This search looks for the share of Sb replaced by Bi that gives Ga3InSb3P (R3m) a mean nearest-neighbour distance of 2.5269 Å, within 0.0020 Å. All runs use PET-OMAD-S in UPET 0.3.1. The available settings are 0, 33.3, 66.7 and 100 %. No others can be run.

Run 1, at 33.3 %: 2.5375 Å. The value lies above the target. A second run at 66.7 % should show the direction. It gives 2.5493 Å. Drawing a straight line through the two latest runs points to about 3 %. So the next run is at 0 %, which gives 2.5257 Å. This is close enough. The search is complete after three runs.